Exercise: at which pressure does the basal-plane thermal expansion coefficient at 300 K of BP (wurtzite) reach 2.1 ×10⁻⁶/K, within 0.1 ×10⁻⁶/K? Calculations with PBEsol in Quantum ESPRESSO answer this. The search is restricted to 0, 4, 8 and 16 GPa, since no other settings can be run.

At 0 GPa, the first run gives 2.7 ×10⁻⁶/K. An end setting was used first and its value is too high. Only one side is left to search, and 8 GPa comes next, with 2.1 ×10⁻⁶/K. Close enough to 2.1 ×10⁻⁶/K, within the tolerance. Done.